# Finding the biaxial strain in the (0001) plane that gives LaFe2BiO6 (R3) a chosen mean nearest-neighbour distance

For LaFe2BiO6 (R3), the question is which biaxial strain in the (0001) plane gives a mean nearest-neighbour distance of 2.0337 Å within 0.0020 Å. It is answered with PBE calculations, run in VASP. Runs are possible at -2, -1, 0, +1 and +2 %, and not at any setting in between.

A first run is made at 0 %. It gives 2.0474 Å.

It is known that stretching a crystal usually moves its atoms apart. As the value obtained so far is too high, the search moves to −1 %, and the result there is 2.0397 Å.

A linear estimate from the last two results places the target near −1.8 %, so the next run is at −2 %, the closest setting. It gives 2.0323 Å.

This meets the target of 2.0337 Å within the tolerance, and no further runs are needed.